Cs2KInI6 (Fm-3m): adjusting biaxial strain in the (001) plane to reach a chosen volume per atom

This section searches for the biaxial strain in the (001) plane that brings the volume per atom of Cs2KInI6 (Fm-3m) to 49.820 Å³, within 0.200 Å³. All runs use r2SCAN in VASP. Only the settings -2.4, -1.2, 0, +1.2 and +2.4 % are open to us for calculations.

The search starts at 0 %, where the result is 48.809 Å³. The current value is too low, and stretching a crystal usually gives it more volume. The next setting is therefore +2.4 %. It returns 50.776 Å³. The last two runs suggest, by a straight line, that the target lies at about +1.2 %. We therefore run at +1.2 %, the closest available choice, and get 49.781 Å³. This meets the target of 49.820 Å³ within the tolerance, and the search finishes after three runs.